For CuRh2Se4 (spinel), the question is at which biaxial strain in the (001) plane the density reaches 6.832 g/cm³, within 0.010 g/cm³. Calculations with MACE-MPA-0 in MACE answer it one run at a time. The calculations can only be carried out at a fixed set of settings, namely -1.6, -0.8, 0, +0.8 and +1.6 %.

The first run, at 0 %, gives 6.864 g/cm³. With the current result too high, physics offers a clear hint: stretching a crystal usually lowers its density. Following that hint, the search moves to +0.8 %, which gives 6.811 g/cm³. Two adjacent settings, 0 % and +0.8 %, produce results on opposite sides of 6.832 g/cm³, but both are too far from it to count. The search therefore finds no suitable setting. The closest result belongs to +0.8 %, at 6.811 g/cm³, and linear interpolation between the two puts the target near +0.48 %.